## InCuAu2Sn (P3m1): the biaxial strain in the (11-20) plane that gives the wanted volume per atom

Calculations with r2SCAN in VASP are used to find the biaxial strain in the (11-20) plane at which InCuAu2Sn (P3m1) has a volume per atom of 19.57 Å³, to within 0.02 Å³. No settings other than -4.5, -3, -1.5 and 0 % were considered in the runs.

The search is started at 0 %, which gives 19.93 Å³.

It is known that stretching a crystal usually gives it more volume. As the current value is too high, −3 % is run next and gives 19.57 Å³. With this, the tolerance is satisfied. In total, two runs were made.